Using UPET with PET-OMat-S, we calculate the Debye temperature of 8 crystals of space group P312, one at a time, until one reaches 533.8 K within 20.0 K. We start from the volume per atom of the candidates, as found in earlier calculations.

```
candidate  volume per atom (Å³)
TaAl10W                    15.8
CaSnPbCl6                  31.0
NbAl10W                    15.8
ZrMoN2                     11.2
CdMoSnO6                   13.3
VMoN2                       9.4
TiMoN2                      9.9
HfMoN2                     11.0
```

Earlier results for crystals of space group P312 show that those with a larger volume per atom mostly have a lower Debye temperature, which guides our choice among them.

1. We start with TiMoN2, which gives 773.4 K.
2. The result is above the target. Next is TaAl10W, with a larger volume per atom of 15.8 Å³, giving 526.1 K.

This crystal fits the search, and no further candidates need to be checked.